Adjustment of the density of BiFeO3 (R3c) by variation of the biaxial strain in the (0001) plane

For BiFeO3 (R3c), the biaxial strain in the (0001) plane is to be found at which the density comes to 7.875 g/cm³, with a tolerance of 0.010 g/cm³. The runs are done with SevenNet-l3i5 in SevenNet 0.13.0. Runs can be performed at the following settings only: 0, +0.75, +1.5 and +2.25 %.

A starting run at 0 % yields 8.030 g/cm³.

It is known that stretching a crystal usually lowers its density. With the current value too high, the search was therefore moved to +0.75 %, which gave 7.955 g/cm³.

About +1.55 % is obtained as a linear estimate from the last two runs. +1.5 % is the nearest setting available, and 7.879 g/cm³ is found there.

This result is accepted, as it falls within the tolerance of the target. The search required three runs.